Which of 10 crystals that contain oxygen comes to a mean nearest-neighbour distance of 2.0249 Å, within 0.0200 Å? Calculations with SevenNet-l3i5 in SevenNet 0.13.0, made one candidate at a time, answer this.

The search draws on the known mean atomic mass of each candidate, given in this table.

```
candidate    structure  mean atomic mass (u)
CaIrS2O           Cmcm                  62.5
HfTi3S2O6         C2/m                  40.2
CaZr2PbO6       P4/mmm                  52.6
LuGa4In3O12         R3                  49.5
ZrHf2Pb3O9        Pmm2                  80.9
MgMoO4            Cmcm                  30.7
TiO2          P4_2/nmc                  26.6
YNbGe2O8           I-4                  37.9
ScInO3              Cm                  41.6
La2ZnO4           Cmce                  58.2
```

Earlier results for crystals that contain oxygen show that those with a higher mean atomic mass mostly have a larger mean nearest-neighbour distance, and I used this to guide the choice.

I began with MgMoO4, which gave 1.8405 Å. This is too low, so I turned to a crystal with a higher mean atomic mass: LuGa4In3O12, whose mean atomic mass is 49.5 u. It gave 2.0269 Å. That places the crystal within the tolerance, and the search among the candidates ended there.